Out of 12 crystals that contain indium, which one has an elastic constant C11 of 85 GPa (within 6 GPa)? To find out, we calculated the elastic constant C11 for the candidates one after the other, using SevenNet-l3i5 in SevenNet.

From earlier calculations we already know the volume per atom for every candidate. These values are shown here:

```
candidate   structure  volume per atom (Å³)
Sc3InN          Pm-3m                17.925
Sc2GaInSe6      P-3m1                26.838
InCuF4           R-3m                12.879
AlInCdO4          R3m                12.726
In2SbP           R-3m                25.050
AlInS3            R32                20.188
In2TlP3          P3m1                26.898
GaInSb2          P3m1                33.236
In6SbAs2P3      P-4m2                29.131
In2CdGeO6       P-6m2                13.560
InFe6Si          R-3m                12.506
GaIn2AsN4         I-4                14.377
```

Earlier results for crystals that contain indium show that those with a larger volume per atom mostly have a lower elastic constant C11. We used this to guide which candidate to try.

1. We started with GaIn2AsN4, which gives 156 GPa.
2. Since this is too high, the next candidate should have a larger volume per atom. We chose AlInS3 (20.188 Å³) and got 133 GPa.
3. From a straight line through the last two results, the target lies at a volume per atom of about 32.315 Å³. The nearest candidate left is GaInSb2, with 33.236 Å³, giving 58 GPa.
4. Following a straight line through the last two points, the target should be at a volume per atom of roughly 28.539 Å³. In6SbAs2P3 (29.131 Å³) is the closest remaining candidate, and it gives 81 GPa.

This crystal fits the target of 85 GPa, and the search ends after four runs.